Among 12 crystals that contain indium, which one has a minimum direct gap of 3.675 eV (within 0.080 eV)? We compute candidates singly with PBE0@PBE in GPAW. All structures were relaxed with PBEsol before these calculations. We start from the known mean atomic mass of all candidates:

\begin{tabular}{lrr}
\hline
candidate & structure & mean atomic mass (u) \\
\hline
RbInTe2 & I4/mcm & 114 \\
MgZnIn4O8 & F-43m & 48 \\
GaInO3 & R32 & 47 \\
Al2GaInO6 & Cm & 33 \\
Al2InN3 & Cc & 35 \\
GaIn3O6 & R3 & 51 \\
GaIn4P5 & Imm2 & 68 \\
LiIn2AgS4 & I-4 & 59 \\
Al5InAs3P3 & P1 & 47 \\
Al3In2As5 & C2 & 69 \\
Al2InAs2P & Cm & 58 \\
In2BP3 & I-4m2 & 56 \\
\hline
\end{tabular}

Among crystals that contain indium, a higher mean atomic mass mostly goes with a smaller minimum direct gap, according to earlier results. This guides our choice of candidates.

The first candidate is GaInO3, and its minimum direct gap comes out as 4.080 eV. That is too high, so we take a crystal with a higher mean atomic mass: In2BP3, with 56 u. It gives 1.788 eV. A straight line through the last two results places the target at a mean atomic mass of about 49 u. Among the remaining candidates, MgZnIn4O8 comes nearest, with 48 u, and gives 3.878 eV. The result exceeds the target. Next comes GaIn3O6, whose mean atomic mass is higher at 51 u, and it yields 3.700 eV. With this the target 3.675 eV is reached, and this crystal is our answer. The search uses four runs.